## Candidates from crystals of space group I-42d with a target volume per atom

Among 11 crystals of space group I-42d, a volume per atom of 21.5 Å³ (tolerance 0.7 Å³) is sought. Each candidate is calculated in turn with SevenNet-l3i5 using SevenNet.

The following table gives the known mean atomic mass of every candidate.

| candidate | mean atomic mass (u) |
|---|---|
| GaCuSe2 | 72.8 |
| InCuTe2 | 108.4 |
| MgHfAs2 | 88.2 |
| Mg2SnO4 | 33.0 |
| InAgSe2 | 95.2 |
| GeSn2N4 | 52.3 |
| ZnSiAs2 | 60.8 |
| BeSiAs2 | 46.7 |
| MgGeP2 | 39.7 |
| CaGeH2O4 | 22.3 |
| AlCuO2 | 30.6 |

For crystals of space group I-42d, previous results link a higher mean atomic mass to a larger volume per atom in most cases, which informs the next choice. First calculated: InAgSe2, at 29.0 Å³. The value is above the target, so ZnSiAs2 comes next. Its mean atomic mass, 60.8 u, is lower, and its result is 22.3 Å³. From the last two points, a linear estimate points to a mean atomic mass of roughly 56.7 u. GeSn2N4, with 52.3 u, is the nearest candidate left. Its result is 13.0 Å³. The search stops here with no match. For the mean atomic mass, the results so far and the search rule give a range of 52.3 u to 60.8 u, which contains no untried candidate. In total, three runs were made, and the closest was ZnSiAs2 with 22.3 Å³.